Problem: at which share of Sc replaced by Y does the lattice parameter b of Sc3In2N5 (Immm) reach 4.9035 Å, to within 0.0100 Å? This is answered by calculations with MACE-MPA-0 in MACE. Only 0, 33.3, 66.7 and 100 % may be used as settings for the runs.

At 33.3 % the result is 4.7177 Å. Since the result falls short of the target and one run gives no direction, we next try 66.7 % and obtain 4.8061 Å.

The last step went the right way but not far enough, so we go on to 100 %. It gives 4.9018 Å. This falls within the tolerance, which ends the search.